Looking through crystals that contain nitrogen for a target value of density

Using the unnamed code with r2SCAN, candidates among 11 crystals that contain nitrogen are calculated one by one until one has a density of 7.5 g/cm³, within 0.2 g/cm³. Already available for all candidates is the mean atomic mass:

```
candidate,mean atomic mass (u)
ZrHf2TiN4 (P4mm),69.01
ScN (zinc blende),29.48
Y2ScAlN4 (R-3m),38.22
TiNb2N3 (C2/m),45.95
HfNb2CN2 (I4/mmm),67.39
SiGe4SnN8 (R3m),39.24
YSc4GaN6 (Cmmm),35.21
Ti3Mo3C2N4 (P-3m1),42.63
Ge3N4 (I-43d),39.13
AlIn2BN4 (Cm),40.43
AlInBN3 (P3m1),32.44
```

Guide for the choice: in earlier results for crystals that contain nitrogen, mean atomic mass and density mostly rise together.

Beginning with SiGe4SnN8 gives 6.4 g/cm³. The result lies below the target. The next candidate therefore has a higher mean atomic mass: TiNb2N3, at 45.95 u, which gives 7.4 g/cm³. It meets the target of 7.5 g/cm³. This is the crystal sought.